## Finding the pressure that gives PbTe (rock salt) a target Poisson's ratio

For PbTe (rock salt), the Poisson's ratio should come to 0.2741, within 0.0010. Calculations with PBEsol in VASP determine the pressure needed. Calculations are available only at the following settings: 0, 1, 2 and 3 GPa.

The first run, at 0 GPa, gives 0.2477. The opening run took the outermost setting and fell short of the target. This leaves a single direction open. Moving to 1 GPa gives 0.2577. From the last two runs, a linear estimate gives about 2.6 GPa. The closest available setting, 3 GPa, yields 0.2736. Here the result meets the tolerance, and the search ends.